Screening crystals that contain gallium by their volume per atom

The task is to find, among 10 crystals that contain gallium, a crystal whose volume per atom is 32.21 Å³, allowing a deviation of 0.90 Å³. We calculate the candidates one after another with PET-OMat-S in UPET. For every candidate the mean atomic mass is already known, as listed in the following table.

```
candidate,structure,mean atomic mass (u)
ZnGa2S4,Cccm,48
AlGa3SbP3,Pmm2,56
Ga5In3Sb8,I-4m2,104
GaIn5As3P3,P31m,80
AlGa2Sb2N,Imm2,71
AlGa5Sb6,Cm,92
GaAgB4C4,P2/m,27
LiGaO2,R-3m,27
Al3GaIn2Sb6,Cm,93
GaIn2BN4,P3m1,46
```

To choose among the candidates, we can draw on earlier results for crystals that contain gallium. In these, crystals with a higher mean atomic mass mostly have a larger volume per atom.

1. A first calculation is made for GaIn5As3P3. The result is 26.99 Å³.
2. The result falls short of the target. Following the rule of thumb, we move to a higher mean atomic mass and calculate Al3GaIn2Sb6, whose mean atomic mass is 93 u. The result is 32.17 Å³.

This crystal meets the target within the tolerance, which concludes the search.